This page tracks a search: what share of Ta replaced by Nb brings the band gap of Ta2O5 (Cmmm) to 1.976 eV, to within 0.030 eV? The calculations use LDA in SIESTA 5.4.2. Only 0, 25, 50, 75 and 100 % are available as settings for the runs.

We begin with 75 %, which gives 1.540 eV. This is too low, and one run does not show which way to go, so we try 25 % next. It gives 1.720 eV.

Since the last step helps but is too small, we go on to 0 % and obtain 1.971 eV. The result falls within the tolerance, and we stop after three runs.